The question here is which of 8 lutetium-doped crystals that contain oxygen has a change in volume per atom of 1.0 %, within 0.1 %. The change in volume per atom is calculated for one candidate at a time with r2SCAN in the unnamed plane-wave code.

For each candidate, the distance to the site's neighbours is known from previous calculations. The values are as follows.

| candidate | crystal structure | defect | mean distance to neighbours (Å) |
|---|---|---|---|
| SrSc2O4 | Cmcm | Lu-doped, cell of 42 atoms | 2.2195 |
| ZrSO | P4/nmm | Lu-doped, cell of 24 atoms | 2.2607 |
| La2O3 | Ia-3 | Lu-doped, cell of 40 atoms | 2.2853 |
| Sr2ScBiO6 | R-3 | Lu-doped, cell of 40 atoms | 2.2881 |
| ScSbO4 | I-4 | Lu-doped, cell of 48 atoms | 2.0621 |
| HfNb3O6 | R-3 | Lu-doped, cell of 40 atoms | 2.1848 |
| MoO3 | P2_1/c | Lu-doped, cell of 32 atoms | 2.1503 |
| SrWO4 | I4_1/a | Lu-doped, cell of 24 atoms | 2.3712 |

The choice is guided by earlier results for lutetium-doped crystals that contain oxygen, where the change in volume per atom is mostly smaller when the distance to the site's neighbours is larger.

For Lu-doped Sr2ScBiO6, the first crystal calculated, the change in volume per atom is 0.7 %. Since the result lies below the target, a crystal with a smaller distance to the site's neighbours is taken next: Lu-doped La2O3, at 2.2853 Å, which gives -1.7 %. The result for Lu-doped La2O3 moved away from the target, against the rule of thumb, which shows that distance to the site's neighbours is not all that matters. The search continues. With the last result too low, Lu-doped SrSc2O4 is chosen next for its smaller distance to the site's neighbours of 2.2195 Å. Its calculation gives 1.0 %. The result matches the target of 1.0 % within the tolerance, so the search stops with this crystal.